## Finding a target net spin moment per atom among crystals that contain chromium

Goal: a net spin moment per atom of 0.75 μB, within 0.03 μB. Candidates: 9 crystals that contain chromium. Method: rSCAN in VASP 6.6.1, one candidate per run. Each candidate's mean nearest-neighbour distance has been calculated before. The values are listed below.

```
candidate        mean nearest-neighbour distance (Å)
NbCrC2 (R-3m)                                   2.15
CrAgO2 (R-3m)                                   2.02
CrMoC2 (R-3m)                                   2.12
CrFeAuPt (Pmm2)                                 2.67
TaCrC2 (P4/mmm)                                 2.16
TaCrC2 (R-3m)                                   2.15
CrFePdPt (Pmm2)                                 2.68
CrFeNiPt (Pmm2)                                 2.50
CrAuO2 (R-3m)                                   2.02
```

Earlier results for crystals that contain chromium show that a larger mean nearest-neighbour distance mostly goes with a smaller net spin moment per atom. This guides the choice.

1. We calculate CrFeAuPt first. It gives 0.00 μB.
2. Since the result is too low, we choose a crystal with a smaller mean nearest-neighbour distance. This is CrAgO2, at 2.02 Å. Its result is 0.75 μB.

This is the crystal we wanted. It took two runs.